A search of crystals of space group Imm2 for a prescribed mean nearest-neighbour distance

The question is which of 13 crystals of space group Imm2 has a mean nearest-neighbour distance of 2.18 Å, within 0.03 Å. The mean nearest-neighbour distance is calculated for one candidate at a time with PBEsol in the unnamed code.

Known values of the mean atomic mass for the candidates are as follows.

| candidate | mean atomic mass (u) |
|---|---|
| NaLaHf2O6 | 61.5 |
| In2AuSb3 | 132.0 |
| NbVO4 | 34.6 |
| MgSn2Pb2Se5 | 107.1 |
| TiTaVC3 | 52.6 |
| LaCeZn4 | 90.1 |
| Cd4HgS5 | 81.1 |
| Nb2SeC | 69.2 |
| TiMo3N2 | 60.6 |
| GaIn4As2P3 | 77.2 |
| NaLi3AgBr2Cl3 | 41.8 |
| In3AsP2 | 80.2 |
| GaIn2Sb3 | 110.8 |

The selection relies on a trend found earlier for crystals of space group Imm2: a higher mean atomic mass mostly accompanies a larger mean nearest-neighbour distance. TiMo3N2 is calculated first and gives 2.07 Å. Since the value is too low, the search moves to a higher mean atomic mass and takes Nb2SeC (69.2 u), which yields 2.36 Å. A linear estimate from the last two results puts the target near a mean atomic mass of 63.9 u. The closest remaining candidate is NaLaHf2O6, with 61.5 u, which yields 2.13 Å. The three runs made did not yield the wanted crystal. Its mean atomic mass is expected to lie between 61.5 u and 69.2 u, an estimate based on the results so far and on the rule that directed the search. Every untried candidate lies outside this interval. The closest value obtained was 2.13 Å, for NaLaHf2O6.